One candidate at a time, PBEsol calculations in VASP are used to find which of 12 crystals of four elements reaches a density of 5.255 g/cm³, to within 0.100 g/cm³. Already available for all candidates is the mean atomic mass:

| candidate | mean atomic mass (u) |
|---|---|
| CdSn2TeSe2 (C2) | 106 |
| AuBiTeSe (R3m) | 153 |
| TiAgPdSi (F-43m) | 73 |
| BaAg2GeSe4 (I222) | 93 |
| Cs3Mg3BrCl8 (Cm) | 56 |
| Ca3Ta4SnO14 (R-3m) | 54 |
| TiAl2GaO6 (R3) | 27 |
| Ti2CoCuSn2 (P3m1) | 76 |
| ZnSn2Pb3Te6 (P4mm) | 141 |
| Y3Al4GaO12 (R3) | 32 |
| BaMgSO (Cmcm) | 52 |
| Y4BiSbS3 (P-6m2) | 87 |

Among crystals of four elements, earlier results indicate that a higher mean atomic mass mostly goes with a higher density. The choice of candidates was guided by this. The first candidate is TiAl2GaO6. Its density comes out as 4.733 g/cm³. Below target, hence a candidate with a higher mean atomic mass: Y3Al4GaO12 (mean atomic mass 32 u) gives 5.310 g/cm³. This crystal is the one sought, and the search ends here.